We want the pressure at which Si3N4 (P6_3/m) has a maximum zone-centre phonon frequency without LO shift of 1218 cm⁻¹, to within 6 cm⁻¹. The runs below use non-SCC DFTB in DFTB+. Only the settings 0, 4, 8 and 16 GPa can be used here, so any value in between has to be judged from these runs.

The first run, at 16 GPa, gives 1273 cm⁻¹. Starting from an extreme setting, the first result was too high. Settings on that side are exhausted by definition, so we move inward to 4 GPa. The result there is 1185 cm⁻¹.

Fitting a straight line to the last two runs gives about 8.5 GPa. The nearest available setting, 8 GPa, yields 1217 cm⁻¹. This is acceptably close to the target of 1218 cm⁻¹, so the search is complete.